### The biaxial strain in the (11-20) plane at which Zr5Al2C3 (R-3m) reaches a target strain normal to the plane

We look for the biaxial strain in the (11-20) plane at which the strain normal to the plane of Zr5Al2C3 (R-3m) reaches −0.573 % within 0.070 %, and answer this with PBEsol calculations in the unnamed plane-wave code. The available settings are -1.6, -0.8, +0.8 and +1.6 %, and no others.

A first calculation at +1.6 % gives −0.734 %. So far the result is too low, and a crystal that is stretched in a plane usually gets thinner across it. The search therefore continues with +0.8 % and obtains −0.380 %. No available setting meets the target. The neighbours +0.8 % and +1.6 % bracket −0.573 %, yet both miss it by more than the tolerance. +1.6 % comes closest, at −0.734 %, and linear interpolation places the target near +1.24 %.